### Locating a prescribed minimum optical phonon frequency within a set of crystals of three elements

Out of 11 crystals of three elements, one is sought whose minimum optical phonon frequency equals 154 cm⁻¹ within 6 cm⁻¹. The minimum optical phonon frequency is computed candidate by candidate with r2SCAN+rVV10 in the unnamed plane-wave code. Earlier calculations give the bulk modulus of each candidate. The values are listed below.

| candidate | structure | bulk modulus (GPa) |
|---|---|---|
| Al3NiPt | P3m1 | 157.16 |
| In4Se3S | P3m1 | 28.73 |
| Hf3Te5Se | R3 | 27.75 |
| MoTeS | R3m | 51.04 |
| TiAsCl | P3m1 | 32.38 |
| SiGeS4 | P-4m2 | 35.84 |
| Mo3Te5Se | R3 | 38.39 |
| AlRu2Mo | Heusler | 267.73 |
| CdPbI4 | R-3m | 16.37 |
| MgTiO3 | R3c | 181.59 |
| PbSb2O6 | R3 | 58.83 |

In crystals of three elements, the minimum optical phonon frequency has mostly increased with the bulk modulus in earlier results. The search relies on this tendency when choosing candidates.

The calculation begins with PbSb2O6 and yields 45 cm⁻¹.

Too low a value calls for a higher bulk modulus. The candidate MgTiO3, with 181.59 GPa, is calculated next and gives 253 cm⁻¹.

This result is too high. A crystal with a lower bulk modulus is taken next. This is Al3NiPt, with a bulk modulus of 157.16 GPa, and it gives 155 cm⁻¹.

This crystal is therefore the one sought, and the search ends.